The question here is which strain along [100] under uniaxial stress gives Si3Ge (C2/m) a mean nearest-neighbour distance of 2.3803 Å, within 0.0008 Å. I calculated it with MACE-MPA-0 in MACE. The only settings available for runs are -1.5, -0.75, 0, +0.75 and +1.5 %.

First run: -1.5 %, result 2.3695 Å.

The result so far is too low. Since stretching a crystal usually moves its atoms apart, I moved to -0.75 %, which gives 2.3761 Å.

By a straight line through the two latest results the target lies at about -0.27 %. At 0 %, the closest available, I get 2.3800 Å.

That is close enough to 2.3803 Å, so I ended the search here.